The question here is which pressure gives NaBr (rock salt) a transverse speed of sound of 2.20 km/s, within 0.01 km/s. It is answered by a series of PBEsol calculations in Quantum ESPRESSO 7.5. Calculations are available only at the settings 0, 2, 4 and 6 GPa.

The search begins at 4 GPa, where the result is 2.12 km/s. Since the result is too low and its dependence on the setting is not yet known, a second calculation is made at 6 GPa, giving 2.19 km/s. This is close enough to the target of 2.20 km/s, and the search stops.